This section searches 12 crystals of space group R3m that contain sulfur for one with a band gap of 0.75 eV within 0.08 eV. Each candidate's band gap is calculated in turn with HSE06@PBE, using GPAW 26.7.0. The geometries used here are not relaxed with the same method as the properties. They come from an earlier relaxation with PBEsol.

The mean atomic mass is already known for every candidate and is listed below.

\begin{tabular}{lr}
\hline
candidate & mean atomic mass (u) \\
\hline
MgHgS2 & 72.3 \\
KGaTeS & 67.1 \\
Sr2SeSO2 & 53.0 \\
CaZnSeS & 54.1 \\
MgZnS2 & 38.5 \\
MgCdS2 & 50.2 \\
BeCdSeS & 58.1 \\
ZnAlPS & 38.8 \\
GePbTeS & 109.9 \\
K4Ta3NbS12 & 58.8 \\
Cd5Te4S & 110.5 \\
BeHgS2 & 68.4 \\
\hline
\end{tabular}

In earlier work on crystals of space group R3m that contain sulfur, those with a higher mean atomic mass were mostly found to have a smaller band gap. Candidates are picked with this in mind.

1. The search starts with ZnAlPS, which gives 2.99 eV.
2. The result lies above the target. The next choice, GePbTeS, has a higher mean atomic mass of 109.9 u and gives 0.73 eV.

GePbTeS meets the target with 0.73 eV, after two runs.